## Searching films that contain sulfur for a target ionisation energy

Target: an ionisation energy of 4.39 eV, within 0.07 eV. Candidates: 11 films that contain sulfur. Method: PBE in VASP 6.6.1, one candidate per run.

Earlier calculations give the mean nearest-neighbour distance of each candidate:

| candidate | crystal structure | film | mean nearest-neighbour distance (Å) |
|---|---|---|---|
| In2SeS(100) | Pmn2_1 | 6.1 Å | 2.51 |
| MgHg4S5(11-20) | R3m | 8.4 Å | 2.48 |
| Y2SO2(11-20) | P-3m1 | 7.6 Å | 2.30 |
| TaInS2O2(100) | Cmmm | 6.8 Å | 2.08 |
| YFeAsS(100) | P4/nmm | 4.4 Å | 2.47 |
| SnPb2SeS2(11-20) | P3m1 | 8.5 Å | 2.73 |
| KBiS2(11-20) | R-3m | 4.2 Å | 2.70 |
| InCuSeS(010) | Cc | 4.1 Å | 2.36 |
| ZnCd2Te2S(010) | Cm | 4.4 Å | 2.47 |
| TeS3(111) | Im-3m | 9.6 Å | 2.40 |
| AlInS3(10-10) | R-3 | 5.5 Å | 2.27 |

The choice draws on earlier results for films that contain sulfur: there, a larger mean nearest-neighbour distance usually comes with a lower ionisation energy.

Candidate one is YFeAsS(100), at 5.07 eV. A larger mean nearest-neighbour distance should lower the result, so KBiS2(11-20) (2.70 Å) follows and gives 4.55 eV. Too high, so the search moves to a larger mean nearest-neighbour distance and takes SnPb2SeS2(11-20) (2.73 Å), which yields 4.42 eV. This is the crystal the search was looking for.